The shear strain between [0001] and [11-20] at which CdSe (wurtzite) attains a chosen minimum direct gap

We next determine the shear strain between [0001] and [11-20] that gives CdSe (wurtzite) a minimum direct gap of 0.994 eV, within 0.005 eV, through a series of r2SCAN calculations in the unnamed plane-wave code. Runs are available at 0, +2.25, +4.5 and +6.75 % and at no other settings.

Beginning at 0 %, we find 1.105 eV. Because the first run was already at a limit of the range and came out too high, the remaining choices all fall on one side. +2.25 % was next in line and produced 1.080 eV. The result moved toward the target without reaching it, so the next run goes further, to +4.5 %. It yields 1.039 eV. A straight line through the last two runs reaches the target at about +7.0 %. The nearest available setting is +6.75 %, which gives 0.995 eV. This is close enough to 0.994 eV to satisfy the tolerance, and the search stops at this point.